Suppose we want the minimum direct gap of Al2SbAs (P-4m2) to be 0.525 eV, within 0.006 eV. At which biaxial strain in the (001) plane does this happen? We find out through calculations with PW91+SOC, run in VASP 6.6.1. For these calculations we started from crystal structures that had been relaxed with PBEsol. Only 0, +1, +2 and +3 % are available as settings for the runs, and any answer must be chosen from among them.

The first run is made at 0 % and gives a value of 0.563 eV.

Since the first run sat at the edge of the available settings and its value was too high, all remaining candidates lie on one side. Of these, +2 % comes next, and it gives 0.523 eV. That result is close enough to the target, 0.525 eV, and the search ends after two runs.